Finding the right biaxial strain in the (001) plane for the mean nearest-neighbour distance of Si2Ge3SnN8 (Pm)

To find the biaxial strain in the (001) plane at which Si2Ge3SnN8 (Pm) has a mean nearest-neighbour distance of 1.8171 Å (within 0.0006 Å), I did a series of MACE-MPA-0 runs with MACE 0.3.16. Bear in mind that the only settings available for runs are 0, +1, +2 and +3 %.

At 0 %, the starting point, the result was 1.8080 Å. So far the value had come out too low. As stretching a crystal usually moves its atoms apart, the sensible next step was +1 %, and that run gave 1.8126 Å. Going by a straight line through the two most recent runs, the target should lie near +2.0 %. I used the nearest available setting, +2 %, which gave 1.8169 Å. That falls within the tolerance, so no further runs were needed.